The question is at which biaxial strain in the (001) plane the mean nearest-neighbour distance of Ni3Au3Sn2 (Pm) reaches 2.6119 Å, within 0.0002 Å. I approached it with PBEsol calculations in VASP 6.6.1. It should be said that the calculations are restricted to -0.5, 0, +0.5 and +1 %.

At +1 %, the calculation gives 2.6125 Å. At this point the result is too high. It is known that stretching a crystal usually moves its atoms apart, so the search moves to 0 %. This gives 2.6070 Å. Between 0 % and +1 % the target is crossed, so I chose +0.5 % within that interval. The result was 2.6119 Å. This lies within the tolerance, so the search ends here.

For completeness, the runs are listed here in the order in which they were done.

```
strain (%)  mean nearest-neighbour distance (Å)
1                                        2.6125
0                                        2.6070
0.5                                      2.6119
```